Which of the 8 crystals of space group Imm2 that contain carbon reaches a density of 14.57 g/cm³, within 0.10 g/cm³? To answer this, SevenNet-0 calculations in SevenNet are run for one candidate at a time. Each candidate's mean atomic mass, known beforehand, appears in the table below.

| candidate | mean atomic mass (u) |
|---|---|
| TaWC2 | 97.20 |
| Hf2Ti2NbC2N3 | 61.17 |
| ZrTaAlC3 | 55.86 |
| Si7C3 | 23.26 |
| Nb2CO | 53.46 |
| Ti4MoCN4 | 35.55 |
| Ti2Mo2CN | 52.28 |
| Hf2Ti2NbC3N2 | 60.97 |

In earlier results for crystals of space group Imm2 that contain carbon, the density is mostly higher where the mean atomic mass is higher. This is used to choose the next candidate. The first candidate is ZrTaAlC3, with a density of 8.05 g/cm³. Since the result is below the target, the next candidate has a higher mean atomic mass. The choice is TaWC2 (97.20 u), which gives 14.55 g/cm³. With this result, the crystal sought has been found.